### Determination of the thickness of a film with (11-20) faces at which FeCoNi (P3m1) attains a specified mean nearest-neighbour distance

At which thickness of a film with (11-20) faces does the mean nearest-neighbour distance of FeCoNi (P3m1) come to 2.4167 Å, to within 0.0002 Å? This is answered here by EAM calculations using LAMMPS 22 Jul 2025. No settings other than 4, 6, 8 and 10 Å are available for runs.

At 10 Å, a value of 2.4223 Å is obtained. At the outermost setting used in the first run, the value came out too high, which leaves only the settings on one side. Of these, 6 Å is taken next and gives 2.4168 Å. The result agrees with the target, 2.4167 Å, to within the tolerance. The search is therefore stopped.